**Picking one of the crystals of space group I-4m2 that contain arsenic by its density of states near the Fermi level**

We search 10 crystals of space group I-4m2 that contain arsenic for a density of states near the Fermi level of 0.51 states/eV per atom, allowing a deviation of 0.03 states/eV per atom. The calculations, one candidate at a time, use PBE in VASP. Below you find the mean atomic mass of each candidate, taken as known before the search starts.

| candidate | mean atomic mass (u) |
|---|---|
| SnAs2Te2S2 | 84 |
| CsFeNiAs2 | 79 |
| In5As2N3 | 77 |
| MgCuAsCl | 50 |
| RbFeNiAs2 | 70 |
| Ga5AsN4 | 48 |
| BaNiCuAs2 | 82 |
| AlGa2AsN2 | 45 |
| SrCoNiAs2 | 71 |
| BaAgRhAs2 | 100 |

The choice of candidates is guided by earlier results for crystals of space group I-4m2 that contain arsenic, in which a higher mean atomic mass mostly comes with a higher density of states near the Fermi level.

The calculation for In5As2N3, our first candidate, yields 0.16 states/eV per atom. That falls short of the target, so we move to BaAgRhAs2, which has a higher mean atomic mass of 100 u. The calculation gives 0.73 states/eV per atom. Because the value is above the target, we look for a lower mean atomic mass and take SnAs2Te2S2 (84 u). Its result is 0.60 states/eV per atom. Since we are above the target, the next candidate should have a lower mean atomic mass. We choose CsFeNiAs2, whose mean atomic mass is 79 u, and get 0.52 states/eV per atom. That makes this crystal the one sought, and no further candidates need to be checked.